Using PBE+D3(BJ) in VASP, we look for the biaxial strain in the (100) plane at which the mean nearest-neighbour distance of W4SeS7 (Cm) equals 2.405 Å to within 0.001 Å. Keep in mind that calculations are available only at -3, -2, -1 and 0 %, so the answer has to be one of these settings.

A first run at 0 % gives 2.417 Å. So far the result is too high. Recall that stretching a crystal usually moves its atoms apart. Following that, we try -1 % next and obtain 2.411 Å. From the last two runs, a linear estimate gives roughly -2.0 %. The closest available choice is -2 %, where we find 2.405 Å. This is within the tolerance, so the search stops here.